# Matching a wanted formation energy with one of the crystals that contain sodium

Which of 9 crystals that contain sodium has a formation energy of -0.8924 eV/atom, within 0.0900 eV/atom? We calculate the formation energy for one candidate at a time, with SevenNet-0 in SevenNet 0.13.0. Here is the mean nearest-neighbour distance of each candidate, as found in earlier calculations.

```
candidate	mean nearest-neighbour distance (Å)
NaSbSeO (R3m)	2.58
NaLaTi2O6 (I-42m)	2.08
NaLiNb2O6 (R3)	1.99
Na2Li (I4/mcm)	3.27
Na4GeO3 (Cc)	2.10
NaGdSeS (R3m)	2.87
Na4BrCl3 (P4/mmm)	3.06
KNaBi8I2O12 (Immm)	2.38
NaLaZr2O6 (P4/mmm)	2.24
```

We can use a trend from earlier results: in crystals that contain sodium, a larger mean nearest-neighbour distance usually comes with a higher formation energy.

Starting with NaLiNb2O6, we get a formation energy of -2.4625 eV/atom. That is too low, so the next crystal should have a larger mean nearest-neighbour distance: NaSbSeO, with 2.58 Å. It gives -0.8319 eV/atom. That matches -0.8924 eV/atom closely enough, and we have found our crystal.